Our question is at what thickness of a film with (001) faces the mean nearest-neighbour distance of NiSi (P2_13) reaches 2.300 Å, allowing a tolerance of 0.002 Å. To answer it, we run calculations with PBEsol in VASP 6.6.1. Only 4.5, 6.7, 8.9 and 11.2 Å are available as settings for the runs, and any answer must be chosen from among them.

We begin with a first run at 11.2 Å, which gives 2.311 Å. Since the first run sat at the edge of the available settings and its value was too high, all remaining candidates lie on one side. Of these, 8.9 Å comes next, and it gives 2.310 Å. That step helped, though not enough. Going further, to 6.7 Å, we get 2.299 Å. That result is close enough to the target, 2.300 Å, and the search ends after three runs.